Formation energy across crystals that contain molybdenum: looking for a match to the target

Using PBE in CP2K, the formation energy was calculated for one candidate at a time, to find which of 12 crystals that contain molybdenum reaches -0.4109 eV/atom, within 0.0400 eV/atom. For reference, here is the volume per atom of every candidate, taken from previous calculations.

| candidate | volume per atom (Å³) |
|---|---|
| WMo3 (P-1) | 15.8 |
| ZrMoN2 (P4/mmm) | 11.1 |
| Ta4WMoC2N4 (Cm) | 10.7 |
| TiTaMo (Imma) | 17.0 |
| AgIrWMo (Pmm2) | 15.6 |
| WMo2N3 (P-6m2) | 10.1 |
| ZrTi2MoC4 (P2/m) | 10.8 |
| W3MoO12 (P4mm) | 14.3 |
| TaCo3Ru3Mo (Pm) | 13.3 |
| ZrMoCN (P4/mmm) | 11.3 |
| Nb2MoSi5Ge (Cm) | 14.8 |
| MoP (rock salt) | 15.2 |

Among crystals that contain molybdenum, a larger volume per atom has mostly gone with a higher formation energy in earlier results, and the search uses this. The search begins with TiTaMo, which gives -0.0459 eV/atom. Since the value is too high, the next candidate should have a smaller volume per atom. That is WMo3, at 15.8 Å³, and it yields 0.0011 eV/atom. Contrary to the rule of thumb, WMo3 took the value further from the target. The volume per atom is evidently not the only factor, so the search carries on. Since the value is too high, the next candidate should have a smaller volume per atom. That is W3MoO12, at 14.3 Å³, and it yields -2.1344 eV/atom. A linear estimate from the last two results points to a volume per atom near 15.5 Å³. The closest remaining candidate is AgIrWMo, at 15.6 Å³, which yields 0.2234 eV/atom. Drawing a straight line through the two most recent results gives a volume per atom of roughly 15.3 Å³. Among those left, MoP (15.2 Å³) is nearest, and its result is -0.0032 eV/atom. That is too high, so a crystal with a smaller volume per atom comes next: Nb2MoSi5Ge, with a volume per atom of 14.8 Å³. It gives -0.3912 eV/atom. That matches the target of -0.4109 eV/atom, and the search ends with this crystal.